## Searching crystals that contain zirconium for a target band gap

Which of 10 crystals that contain zirconium has a band gap of 2.644 eV, within 0.100 eV? We calculate the band gap for one candidate at a time, using rVV10 in Quantum ESPRESSO 7.5. Before these calculations, the structures had been relaxed with a different method, PBE+D3(BJ). Below is the known mean atomic mass for each candidate.

```
candidate  structure  mean atomic mass (u)
ZrHfBr7Cl         P1                 86.45
ZrI4            P2/c                119.76
ZrSe2         Pca2_1                 83.06
ZrBr4           P2/c                 82.17
ZrTeSe          P3m1                 99.27
ZrHfO4          C2/m                 55.62
Zr2Br3Cl5         P1                 59.94
ZrSe2       P4_2/nmc                 83.06
ZrP2H2O6       P-3m1                 22.83
ZrCl4           P2/c                 46.60
```

I used a trend from earlier results for crystals that contain zirconium. In these, a higher mean atomic mass mostly comes with a smaller band gap.

The first candidate is ZrI4. Its band gap comes out as 1.647 eV. The value is too low, so the next crystal needs a lower mean atomic mass. We try ZrTeSe (99.27 u) and get 0.000 eV. ZrTeSe did not behave as expected. Its result is further from the target. This shows that mean atomic mass is not the only factor. We keep searching. Since the result is too low, we look for a lower mean atomic mass. ZrHfO4 has 55.62 u. Its result is 4.094 eV. We draw a straight line through the last two results. It meets the target at a mean atomic mass of about 71.08 u. The nearest remaining crystal is ZrBr4 (82.17 u). Its result is 2.677 eV. This is within the tolerance of the target. So this is the crystal we were looking for.